# Minimum direct gap of ScBiO3 (Cc) as a function of biaxial strain in the (100) plane

Problem: at which biaxial strain in the (100) plane does the minimum direct gap of ScBiO3 (Cc) reach 2.62 eV, within 0.01 eV? Calculations with PBE in SIESTA 5.4.2 answer this. The geometries come from an earlier relaxation with PBEsol. The calculations are restricted to the settings -3.6, -2.4, -1.2 and 0 %.

At -3.6 %, the first run yields 2.52 eV. The first run, made at the end of the available range, gave too low a value. This leaves the settings on one side only. Of these, -2.4 % is next, and it yields 2.62 eV. The result lies within the tolerance, and the search stops here, after two runs.